Which crystal to pick among crystals that contain scandium for a target formation energy

This entry follows a search among 14 crystals that contain scandium for a formation energy of −1.02 eV/atom, to within 0.09 eV/atom. Each candidate was calculated in turn with SevenNet-0 in SevenNet.

Previous calculations already provide the mean nearest-neighbour distance for all candidates. They are collected in the table.

```
candidate          mean nearest-neighbour distance (Å)
ScTaO4 (P2/c)                                   1.9703
YSc7N8 (Cmmm)                                   2.2464
Cs3ScI6 (Fm-3m)                                 3.3096
Sc3AlN4 (Pm-3m)                                 2.2108
LaScAl2O6 (Imm2)                                1.9739
ScInO3 (P2/m)                                   2.1009
Sc3InO6 (Pm)                                    2.0769
Sc2AlN3 (I4/mmm)                                2.0938
LaScTa2O8 (Cm)                                  1.9950
Sc3GaTe5Se (Pm)                                 2.7877
Sc8AlGaN10 (P-1)                                2.1837
YSc2In2N5 (C2/m)                                2.3005
LiSc2Ru (Heusler)                               2.8350
Sc2Os2O7 (Fd-3m)                                2.0380
```

Earlier results for crystals that contain scandium show that those with a larger mean nearest-neighbour distance mostly have a higher formation energy. This guides the choice of the next candidate. First in line is LaScAl2O6. Its formation energy is −3.25 eV/atom. Below the target, so the search turns to a larger mean nearest-neighbour distance. For LiSc2Ru, with a mean nearest-neighbour distance of 2.8350 Å, the result is −0.39 eV/atom. Drawing a straight line through the two most recent results gives a mean nearest-neighbour distance of roughly 2.6453 Å. Among those left, Sc3GaTe5Se (2.7877 Å) is nearest, and its result is −1.08 eV/atom. The search is finished: this is the crystal that was sought, found after three runs.